### Lattice parameter c of AgInTe2 (P-4m2) as a function of pressure

For AgInTe2 (P-4m2), which pressure gives a lattice parameter c of 6.6183 Å? Within 0.0030 Å is close enough. Calculations with PET-MAD-S 1.6 in UPET will tell. Bear in mind that the runs are limited to 0, 0.5, 1 and 1.5 GPa.

We start at 0 GPa. The result is 6.6411 Å. The current value is too high. It is known that pressure usually shortens the lattice parameters. This points towards 0.5 GPa, which gives 6.6203 Å. The result falls within the tolerance. No further runs are needed.